Calculations with HSE03 in VASP 6.6.1 were made for one candidate after another, to find among 12 films with (11-20) faces that contain phosphorus one with an ionisation energy of 5.867 eV within 0.030 eV. The geometries used here came from an earlier relaxation with PBE.

Earlier calculations had already given the band gap of every candidate. These values were as follows.

| candidate | crystal structure | film | band gap (eV) |
|---|---|---|---|
| Al5As4P(11-20) | R3m | 4.0 Å | 2.52 |
| In2AsP(11-20) | P3m1 | 6.4 Å | 1.61 |
| Al2In2P3N(11-20) | – | 8 Å, N at the surface | 1.38 |
| Al2AsP(11-20) | R3m | 6.0 Å | 0.81 |
| Al2In2SbP3(11-20) | – | 8 Å, Sb at the surface | 1.80 |
| Ga4As3P(11-20) | R3m | 10.1 Å | 1.33 |
| B2SbP(11-20) | P3m1 | 8.7 Å | 0.77 |
| Al5As3P2(11-20) | R3m | 8.0 Å | 1.75 |
| Al2In2AsP3(11-20) | – | 8 Å, As at the surface | 1.93 |
| AlInP2(11-20) | – | 8 Å, P at the surface | 2.00 |
| In2PN(11-20) | P3m1 | 5.8 Å | 1.09 |
| Al5As2P3(11-20) | R3m | 4.0 Å | 2.66 |

For films with (11-20) faces that contain phosphorus, earlier results showed that the ionisation energy was mostly higher where the band gap was larger. The search made use of this.

The first candidate, In2PN(11-20), gave an ionisation energy of 5.575 eV. Since the value was below the target, the search moved to a larger band gap with Al5As3P2(11-20), at 1.75 eV, which gave 5.864 eV. This was the crystal that had been looked for, and the search ended.